### Searching crystals that contain silicon for a given formation energy

Here's the question. We have 9 crystals that contain silicon. Which one has a formation energy of −2.267 eV/atom, within 0.090 eV/atom? We calculate the formation energy with PBEsol in VASP, one candidate at a time. Earlier calculations gave the mean nearest-neighbour distance for every candidate. The table lists them.

| candidate | mean nearest-neighbour distance (Å) |
|---|---|
| RuSi3O8 (Immm) | 1.79 |
| SrCd2Si2 (P-3m1) | 2.75 |
| SiGePb (P3m1) | 2.52 |
| HfTiSi2 (Pmc2_1) | 2.52 |
| ZrSiGe (F222) | 2.68 |
| ZnSiBi2O6 (R3) | 1.94 |
| Co3PdSi8 (Pmmm) | 2.31 |
| Mg2Zn2SiSnO8 (C2/m) | 1.90 |
| CdCu2SiTe4 (Ama2) | 2.58 |

In crystals that contain silicon, earlier results link the two. A larger mean nearest-neighbour distance mostly means a higher formation energy. We let that steer the choice.

Let's begin with SrCd2Si2. We get −0.026 eV/atom. That's above the target. We go for a smaller mean nearest-neighbour distance: Mg2Zn2SiSnO8, with 1.90 Å. Result: −2.153 eV/atom. Put a straight line through the last two results. It puts the target at a mean nearest-neighbour distance of about 1.85 Å. Of those left, RuSi3O8 comes closest, at 1.79 Å. It gives −2.306 eV/atom. That matches −2.267 eV/atom. This is the one. It took three runs.